## Selecting from crystals of space group Pnma that contain oxygen by refractive index

In this example we search 10 crystals of space group Pnma that contain oxygen for a refractive index of 1.904, allowing 0.020, and we calculate the refractive index of one candidate at a time with PBEsol in VASP. Each candidate's band gap is already available from earlier calculations, and the table below sets these values out.

```
candidate  band gap (eV)
ZnSiO3              3.73
ScHO2               4.68
AlHO2               5.92
GaHO2               3.59
SrCO3               4.35
SrZrO3              3.73
YHO2                4.87
YGaO3               3.98
Li2HClO             5.16
Li2HIO              4.34
```

Our choice is guided by earlier results for crystals of space group Pnma that contain oxygen, in which a larger band gap mostly went along with a lower refractive index.

The first candidate is AlHO2, and the calculation gives a refractive index of 1.770.

To raise the result, a candidate with a smaller band gap is selected: Li2HClO (5.16 eV), giving 1.520.

Against the rule of thumb, the result for Li2HClO moved away from the target, so the band gap alone does not settle the matter. We proceed with the next step. As the last result is too low, we pick ZnSiO3, whose band gap of 3.73 eV is smaller, and find 2.017.

The straight line through the two most recent results reaches the target at a band gap of about 4.06 eV. Choosing the nearest remaining crystal, YGaO3 with 3.98 eV, we find 2.136.

The rule of thumb fails for YGaO3, whose result lies further from the target, and this reminds us that the band gap is not the only influence. We carry on with the search. Since the result is too high, YHO2 comes next. Its band gap of 4.87 eV is larger. The calculation gives 1.893.

With this result inside the tolerance, we have found the crystal we were looking for.